Maximum zone-centre phonon frequency without LO shift of crystals of space group F-43m that contain silver: selection of a candidate

Among 14 crystals of space group F-43m that contain silver, one with a maximum zone-centre phonon frequency without LO shift of 351 cm⁻¹ within 7 cm⁻¹ is sought. Each candidate is calculated separately using PET-OMAD-S in UPET.

For all candidates the mean atomic mass is known in advance. The values are:

```
candidate,mean atomic mass (u)
Na2AgSn,68.14
TiAlAgIr,93.73
MgAgPdSn,89.33
Li2AgGe,48.59
Li2CdAg,58.54
Li2AgSn,60.12
Li2InAg,59.14
NbAlAgRu,82.21
LiAgPtSn,107.15
Ag2HgSn,133.76
CsKAgAuCl6,68.95
MgGaAgPt,99.24
Li2AlAg,37.18
Li2AgPb,82.24
```

Among crystals of space group F-43m that contain silver, a higher mean atomic mass has mostly gone together with a lower maximum zone-centre phonon frequency without LO shift in earlier results, and the choice was made accordingly.

For the first candidate, TiAlAgIr, the result is 283 cm⁻¹. Because the result is too low, CsKAgAuCl6 is calculated next, as its mean atomic mass of 68.95 u is lower. It gives 276 cm⁻¹. This result for CsKAgAuCl6 does not follow the rule of thumb, as it is further from the target. Other factors besides mean atomic mass must matter. Because the result is too low, Li2AgGe is calculated next, as its mean atomic mass of 48.59 u is lower. It gives 373 cm⁻¹. A straight line through the last two results puts the target at a mean atomic mass of about 53.21 u. Of the crystals left, Li2CdAg comes nearest, at 58.54 u, and gives 348 cm⁻¹. Since the result agrees with 351 cm⁻¹, this crystal is the one that was looked for.